## Setting the strain along [001] under uniaxial stress for a given band gap of SiO2 (rutile)

Sought is the strain along [001] under uniaxial stress at which SiO2 (rutile) has a band gap of 5.653 eV (within 0.020 eV). Calculations with r2SCAN in Quantum ESPRESSO are used for this. All structures had been relaxed beforehand, with PBEsol. Runs may be carried out at 0, +1, +2 and +3 %, and at no other settings.

A starting run at +1 % yields 5.922 eV.

Too high a value is found, but one run does not show the direction. A second run at +3 % gives 5.652 eV.

The result lies close enough to the target, and no further runs are needed. In total, two runs were made.